**Worked example: the thickness of a film with (100) faces at which CoNiB2 (Pmn2_1) reaches a given surface energy**

At what thickness of a film with (100) faces does the surface energy of CoNiB2 (Pmn2_1) reach 2.53 J/m², to within 0.01 J/m²? We answer this with calculations using MACE-MPA-0 in MACE. Only the settings 4.5, 5.9, 7.4 and 8.9 Å can be computed. Intermediate values are not available.

We begin at 5.9 Å and obtain 2.57 J/m². Since the result is too high and its trend is not yet known, a second calculation is carried out at 7.4 Å, giving 2.62 J/m².

The direction was wrong, so 4.5 Å, on the opposite side, comes next, giving 2.52 J/m². This is within the tolerance, so the search stops here.

Collecting the runs together in the order in which they were made gives the following table.

```
thickness (Å),surface energy (J/m²)
5.9,2.57
7.4,2.62
4.5,2.52
```